At which pressure does the density of states near the Fermi level of Y (hcp) come to 1.955 states/eV per atom, to within 0.006 states/eV per atom? Calculations with PBE in CP2K are used to find out. Calculations are available only at the following settings: 0, 1.5, 3, 4.5 and 6 GPa.

The first run, at 0 GPa, gives 1.984 states/eV per atom. Run 1 was made at an extreme setting. Its result exceeds the target, which leaves the settings on one side as the only candidates. 1.5 GPa follows and yields 1.952 states/eV per atom. The deviation from the target is within the tolerance, which ends the search. For exactly 1.955 states/eV per atom, interpolation between the runs gives a setting of about 1.36 GPa.